## Target lattice parameter b of WSi2 (I4/mmm) via control of share of Si replaced by Ge

The question is at which share of Si replaced by Ge the lattice parameter b of WSi2 (I4/mmm) equals 4.683 Å, to within 0.008 Å. It is answered by r2SCAN+SOC calculations carried out in the unnamed code. Runs are available only at the following settings: 0, 12.5, 62.5, 87.5 and 100 %.

Run 1, at 12.5 %: 4.563 Å. Result too low. To establish the direction, the next run is at 62.5 %: 4.643 Å. A straight line through the two most recent results crosses the target at approximately 88 %. Calculated at 87.5 %: 4.682 Å. This is within the tolerance, and the search ends.